The aim is to find the pressure at which the lattice parameter c of Zr3HfS8 (P-4m2) comes to 12.357 Å, within 0.030 Å. Calculations with GFN1-xTB in tblite are used for this. The available settings are limited to 0, 1.5, 3 and 6 GPa, and no runs can be made at other values.

At 0 GPa, the first calculation yields 12.879 Å. It is known that pressure usually shortens the lattice parameters. With the current value too high, this points to 1.5 GPa as the next setting, which gives 12.719 Å. Drawing a straight line through the last two results places the target at about 4.9 GPa. The run is made at 6 GPa, the nearest setting, and gives 12.371 Å. Since this is within the tolerance, the search is closed, having taken three runs in total.